**Screening crystals of space group P4/mmm to match a target longitudinal speed of sound**

In this example we had 13 crystals of space group P4/mmm and wanted to find one with a longitudinal speed of sound of 3.335 km/s, within 0.200 km/s. We calculated the longitudinal speed of sound with PBEsol in VASP, one candidate at a time.

For each candidate, the mean nearest-neighbour distance was available from earlier calculations, and we gathered these values into the table below.

| candidate | mean nearest-neighbour distance (Å) |
|---|---|
| FePdPt2 | 2.716 |
| ReWO6 | 1.884 |
| SnPbTe2 | 3.185 |
| TiRu6W | 2.686 |
| Sc2GaCo | 2.736 |
| HfTaSi2 | 2.593 |
| Ag3Au | 2.854 |
| Sc2AlBN4 | 1.970 |
| NaCaO2 | 2.358 |
| InCuPt2 | 2.754 |
| NaLaZr2O6 | 2.208 |
| PdPt | 2.750 |
| NbCu2Pt | 2.651 |

Among crystals of space group P4/mmm, a larger mean nearest-neighbour distance had mostly gone together with a lower longitudinal speed of sound in earlier results. This pattern helped us decide which candidate to try.

As the first candidate we took Sc2GaCo. The result was 5.517 km/s. Since the value was too high, the next candidate needed a larger mean nearest-neighbour distance. We took Ag3Au (2.854 Å), which gave 3.708 km/s. Too high. We moved to a crystal with a larger mean nearest-neighbour distance and chose SnPbTe2, at 3.185 Å. Its result was 3.379 km/s. Since this matched the target of 3.335 km/s closely enough, we had found the crystal we wanted.